The aim here is to find the shear strain between [110] and [001] at which Ba2YNbO6 (Fm-3m) has a minimum direct gap of 2.866 eV, to within 0.009 eV. The runs were done with PBEsol in FLEUR. Bear in mind that we can only look at 0, +1.8, +3.6 and +5.4 %, since those are the settings for which runs can be done here.

At 0 %, the starting point, the result is 3.044 eV. The first run sat at one end of the available settings and its value came out too high. That leaves only the settings on one side, so the next run uses +3.6 %, which gives 2.924 eV. From the last two runs, a linear estimate places the target at about +5.3 %. At +5.4 %, the closest available setting, the result is 2.861 eV. That meets the target within the tolerance, which ends the search after three runs.